The pressure at which LaLuAl2O6 (P4/mmm) has the wanted volume per atom

Which pressure puts the volume per atom of LaLuAl2O6 (P4/mmm) at 9.948 Å³, within 0.020 Å³? Calculations with r2SCAN in VASP settle it. Runs are only available at 0, 2.5, 5, 7.5 and 10 GPa.

The first run, at 0 GPa, gives 10.310 Å³. Pressure lowers the volume per atom. With the current value too high, that points to 2.5 GPa, and the run there gives 10.197 Å³. A linear estimate from the last two runs points to about 8.0 GPa, so I ran the nearest setting, 7.5 GPa: 9.987 Å³. Not far enough yet. Going further, to 10 GPa, gives 9.889 Å³. There is no setting that hits 9.948 Å³. It falls between the results of the adjacent settings 7.5 GPa and 10 GPa, both outside the tolerance. Closest: 7.5 GPa, with 9.987 Å³. By linear interpolation the target corresponds to about 8.5 GPa.